A screen of crystals of four elements for a chosen formation energy

Calculations with r2SCAN in VASP 6.6.1, performed for one candidate at a time, were used to find which of 14 crystals of four elements has a formation energy of −0.7579 eV/atom, within 0.0900 eV/atom.

For each candidate, the table below lists the mean nearest-neighbour distance from earlier calculations.

```
candidate    structure  mean nearest-neighbour distance (Å)
TiVSi2Ge2           C2                                2.535
WSnTe3Se          C2/m                                2.698
Al2InSb2As        Imm2                                2.564
Al5InP4N2           Pm                                2.115
ScAl2Ag3O6        C2/m                                1.983
IrW2MoO8          Cmm2                                1.967
HfTa4NbC6         P3m1                                2.240
Sc2TaNbO8         Immm                                1.996
Ca3Hf3Cd2C2      P-4m2                                2.511
Al5InSb2As4         Pm                                2.515
TaNb2Al2W3          C2                                2.604
CdAg2SnS4         Ama2                                2.456
LaCeCd3Pb3       P-4m2                                3.347
ZrNb2CN2          Imm2                                2.210
```

For crystals of four elements, earlier results indicate that the formation energy is mostly higher where the mean nearest-neighbour distance is larger. This served as a guide in the search. For ScAl2Ag3O6, the first candidate, the calculated formation energy is −2.3028 eV/atom. The result falls short of the target. Moving to a larger mean nearest-neighbour distance, we calculated Al2InSb2As (2.564 Å) and obtained −0.3363 eV/atom. Assuming a linear relation between the last two points, the target corresponds to a mean nearest-neighbour distance of roughly 2.439 Å. Among the candidates left, CdAg2SnS4 is closest at 2.456 Å, and it yields −0.4501 eV/atom. From the last two results, a straight line meets the target at a mean nearest-neighbour distance of roughly 2.164 Å. Among those left, ZrNb2CN2 is nearest with 2.210 Å, and its result is −1.2789 eV/atom. Following the linear estimate of about 2.365 Å for the mean nearest-neighbour distance, the next candidate was HfTa4NbC6 (2.240 Å), which yields −0.7917 eV/atom. Since its value matches the target of −0.7579 eV/atom within the tolerance, this crystal is the one that was looked for.